### Searching crystals that contain calcium for a wanted band gap

We have 9 crystals that contain calcium. We want one with a band gap of 2.983 eV, give or take 0.100 eV. Each candidate is calculated separately with r2SCAN in GPAW 26.7.0.

We start from what earlier calculations give us. That is the formation energy of every candidate, listed below.

| candidate | formation energy (eV/atom) |
|---|---|
| SrCaHfTiO6 (F-43m) | -3.4619 |
| CaTiO3 (R-3) | -3.3768 |
| Ca2FeH6 (Fm-3m) | -0.5978 |
| NaCaHfNbO6 (F-43m) | -3.1204 |
| Ca2TaBiO6 (Amm2) | -2.6044 |
| Ca2Mg4Bi3P (P3m1) | -0.7684 |
| Ca3Cd8 (Im-3m) | -0.2618 |
| Ca2CuCl2O2 (I4/mmm) | -2.3046 |
| BaCaCoWO6 (F-43m) | -2.5044 |

For crystals that contain calcium, a higher formation energy mostly goes with a smaller band gap. That is what earlier results show. So it guides which candidate we pick.

First up is Ca2CuCl2O2, which gives 0.000 eV.

Too low. We move to CaTiO3, whose formation energy is lower at -3.3768 eV/atom. That gives 4.128 eV.

A linear estimate from the last two points says the formation energy should be about -3.0794 eV/atom. The closest remaining candidate is NaCaHfNbO6, with -3.1204 eV/atom. Its result is 3.036 eV.

That is close enough to the target. This crystal is the one, and it took three runs to find.